This search covers 12 crystals that contain sulfur. The target is a minimum direct gap of 2.2 eV, within 0.1 eV. We run PBEsol in Quantum ESPRESSO for one candidate at a time. The crystal structures were relaxed beforehand with another method, r2SCAN. Each candidate has a known mean atomic mass. You find it in the following table.

```
candidate   structure  mean atomic mass (u)
Zn8TeSe3S4       P3m1                    63
Zn3HgSe2S2         Cm                    77
BaTiSO2        P4/mmm                    50
LaTa2AlS8          C2                    65
Sc2PbB2S7         R32                    45
RbYS2            R-3m                    60
ZrHfSn2S8        C2/m                    64
CaTiSO2        P4/mmm                    30
Cd3HgSe2S2         Cm                    95
TiPbSO2        P4/mmm                    64
Pb2SeS           R-3m                   131
CsCSN            Pnma                    48
```

Which candidate comes next? For crystals that contain sulfur, earlier results help. A higher mean atomic mass there mostly means a smaller minimum direct gap.

1. The search begins with TiPbSO2, which gives 0.2 eV.
2. The result is too low, so we go to a lower mean atomic mass. The next candidate is Sc2PbB2S7 (mean atomic mass 45 u). We get 2.2 eV.

For Sc2PbB2S7 we get 2.2 eV. This is close enough to 2.2 eV, so we stop here.